Which of 14 crystals of space group Cm has a Debye temperature of 655.6 K, within 20.0 K, was determined by calculating the Debye temperature of the candidates one by one with PET-OMat-S in UPET. Values of the volume per atom are available from earlier calculations for all candidates and are collected in the following table.

```
candidate,volume per atom (Å³)
AlGa5Sb4As2,27.9
Al4GaAsP4,21.4
WMo2C3,10.5
AlGa4InSb6,31.1
CoNi2RhRu,12.1
Zn4Be2Te2Se3S,22.8
Si5Ge6Sn,23.1
AlGaIn3As4P,26.4
TiSiC2,11.9
In6As5P,29.1
Nb3Co6PtW3,13.7
Si5Ge3SnC3,16.4
Zn3CdHgTe5,32.2
Al3GaIn2Sb5As,31.0
```

Earlier results for crystals of space group Cm show that those with a larger volume per atom mostly have a lower Debye temperature. This trend was used to guide the choice of candidates.

The first candidate was AlGaIn3As4P, for which a Debye temperature of 279.2 K was obtained. As the value was too low, WMo2C3 was taken next because of its smaller volume per atom of 10.5 Å³. A value of 706.0 K was obtained. Fitting a straight line to the last two results pointed to a volume per atom of about 12.4 Å³. Next was CoNi2RhRu, with 12.1 Å³, the nearest available. Result: 454.7 K. According to a linear estimate, the target corresponded to a volume per atom of about 10.8 Å³. The next candidate was TiSiC2 (11.9 Å³), which gave 647.8 K. With this value, the crystal sought was found, and no further candidates were examined.